Picking a candidate from films with (110) faces by ionisation energy

We are looking among 11 films with (110) faces for one with an ionisation energy of 6.2 eV, give or take 0.2 eV. Candidates are calculated one by one with HSE06@PBE in GPAW 26.7.0. Before these calculations, the structures were relaxed with a different method, PBE. For each candidate, the band gap from earlier calculations is listed below.

| candidate | crystal structure | film | band gap (eV) |
|---|---|---|---|
| NaGe2N3(110) | Cmc2_1 | 10.1 Å | 3.135 |
| AlN(110) | zinc blende | 10.9 Å | 3.791 |
| NbBO4(110) | I4_1/amd | 8.9 Å | 4.691 |
| Si3GeC2(110) | C222_1 | 9.1 Å | 1.010 |
| SrH2(110) | fluorite | 10.4 Å | 2.406 |
| HfO2(110) | I4_1/amd | 7.1 Å | 5.012 |
| AlP(110) | zinc blende | 17.5 Å | 1.894 |
| ZnTe(110) | – | 9 Å, Te at the surface | 2.526 |
| SnPbTe2(110) | P4/mmm | 9.7 Å | 0.696 |
| TaBiO4(110) | I4_1/amd | 10.6 Å | 4.387 |
| Ba2YTaO6(110) | Fm-3m | 6.0 Å | 3.581 |

For films with (110) faces, earlier results point to a trend: the band gap and the ionisation energy mostly rise together. So a larger band gap suggests a higher ionisation energy, and we pick accordingly.

Starting with SrH2(110), we get an ionisation energy of 3.9 eV. Below target, so on to TaBiO4(110), where the band gap is larger (4.387 eV). It gives 8.4 eV. A straight line through the last two results puts the target at a band gap of about 3.419 eV. Of the crystals left, Ba2YTaO6(110) comes nearest, at 3.581 eV, and it gives 6.1 eV. This crystal fits the requirement, which wraps up the search after three runs.